Maximum gap near the Fermi level among tin-doped crystals

Goal: among 8 tin-doped crystals, find one with a maximum gap near the Fermi level of 2.091 eV, within 0.060 eV. Maximum gap near the Fermi level is calculated one candidate at a time with PBEsol in VASP. Distance to the site's neighbours of the candidates, from earlier calculations:

\begin{tabular}{lrrr}
\hline
candidate & crystal structure & defect & mean distance to neighbours (Å) \\
\hline
Ga3AsP2 & P3m1 & Sn-doped, cell of 24 atoms & 2.5305 \\
AlGa3Sb4 & Pmm2 & Sn-doped, cell of 32 atoms & 2.6175 \\
GaInP2 & R3m & Sn-doped, cell of 28 atoms & 2.5212 \\
Al3InSbP3 & Pmm2 & Sn-doped, cell of 32 atoms & 2.5601 \\
BaTiO3 & R3m & Sn-doped, −3\% biaxial strain in the (0001) plane, cell of 35 atoms & 2.0434 \\
BiBrO & – & Sn-doped, sheet, cell of 24 atoms & 2.1993 \\
Ba2SiO4 & Pnma & Sn-doped, cell of 28 atoms & 1.9483 \\
Ba2TaAlO6 & P4/mmm & Sn-doped, cell of 40 atoms & 2.0819 \\
\hline
\end{tabular}

Earlier results for tin-doped crystals show that a larger distance to the site's neighbours mostly comes with a smaller maximum gap near the Fermi level. This guides the choice of candidate.

Starting point Sn-doped AlGa3Sb4, result 0.259 eV. Result too low. Next candidate Sn-doped Ba2TaAlO6, distance to the site's neighbours 2.0819 Å, smaller than before. Result 1.321 eV. The result is below target, so Sn-doped Ba2SiO4, with a smaller distance to the site's neighbours of 1.9483 Å, is next. It gives 3.413 eV. The last two points, joined by a straight line, reach the target at distance to the site's neighbours ≈ 2.0327 Å. Next Sn-doped BaTiO3 (2.0434 Å): 2.091 eV. Target met. This crystal ends the search after four runs.